This entry searches 12 crystals that contain oxygen for a density of 4.6 g/cm³ within 0.2 g/cm³. Each candidate is calculated in turn with PET-OMAD-S in UPET 0.3.1. For every candidate the mean atomic mass is available beforehand:

```json
[
  {"candidate": "MgHf2ZnO6", "structure": "R3", "mean atomic mass (u)": 54.27},
  {"candidate": "V2ZnO6", "structure": "C2/m", "mean atomic mass (u)": 29.25},
  {"candidate": "TiSi3O8", "structure": "C2/m", "mean atomic mass (u)": 21.68},
  {"candidate": "Li8SnO6", "structure": "R-3", "mean atomic mass (u)": 18.01},
  {"candidate": "FeNi2O4", "structure": "spinel", "mean atomic mass (u)": 33.89},
  {"candidate": "SrCaTi2O6", "structure": "P4/mmm", "mean atomic mass (u)": 31.94},
  {"candidate": "Li8TiO6", "structure": "R-3", "mean atomic mass (u)": 13.29},
  {"candidate": "TiSn3O8", "structure": "I-42m", "mean atomic mass (u)": 44.33},
  {"candidate": "Na2La2Ti3O10", "structure": "I4/mmm", "mean atomic mass (u)": 36.91},
  {"candidate": "Sc3Ga3WO12", "structure": "R3", "mean atomic mass (u)": 37.89},
  {"candidate": "BaSrTi2O6", "structure": "R-3m", "mean atomic mass (u)": 41.67},
  {"candidate": "NaHf2BiO6", "structure": "P4/mmm", "mean atomic mass (u)": 68.49}
]
```

Earlier results for crystals that contain oxygen show that those with a higher mean atomic mass mostly have a higher density. This trend guides the choice of candidates, and it applies only to crystals that contain oxygen.

A first calculation for Li8SnO6 yields 3.4 g/cm³.

The next candidate, V2ZnO6, has a higher mean atomic mass of 29.25 u and gives 4.5 g/cm³.

This crystal is the one that was looked for. No further candidates are checked.